Using AM05 in SIESTA 5.4.2, we go through 14 crystals that contain phosphorus one at a time, looking for a maximum zone-centre phonon frequency without LO shift of 270.13 cm⁻¹ within 9.00 cm⁻¹.

We start from known values. Earlier calculations give the following mean nearest-neighbour distances:

\begin{tabular}{lrr}
\hline
candidate & structure & mean nearest-neighbour distance (Å) \\
\hline
GaInAsP & Pmm2 & 2.47 \\
LaPd2P2 & I4/mmm & 2.53 \\
RbMg4As2P & P4/mmm & 2.79 \\
InP & wurtzite & 2.56 \\
AlIn2P3 & Imm2 & 2.44 \\
Ga2AsP & R3m & 2.40 \\
KMgP & P4/nmm & 2.90 \\
Al2SbP & P-4m2 & 2.49 \\
YGaP2 & P-4m2 & 2.49 \\
In4Sb3P & P-43m & 2.71 \\
BP & zinc blende & 1.97 \\
Ga2SbP & P-4m2 & 2.48 \\
MgSiP2 & P3m1 & 2.29 \\
Ta2SbPS2 & Cm & 2.49 \\
\hline
\end{tabular}

Among crystals that contain phosphorus, a larger mean nearest-neighbour distance mostly goes with a lower maximum zone-centre phonon frequency without LO shift, according to earlier results. That helps us pick the next candidate. Our first calculation, for Ga2SbP, gives 324.50 cm⁻¹. The value is too high. Going to a larger mean nearest-neighbour distance, the next candidate is InP at 2.56 Å, giving 325.26 cm⁻¹. The result for InP moved away from the target, against the rule of thumb, so the mean nearest-neighbour distance is not all that counts. We carry on with the search. Since the result is above the target, we pick In4Sb3P, with a larger mean nearest-neighbour distance of 2.71 Å. Result: 271.88 cm⁻¹. That is within the tolerance, so the search is over.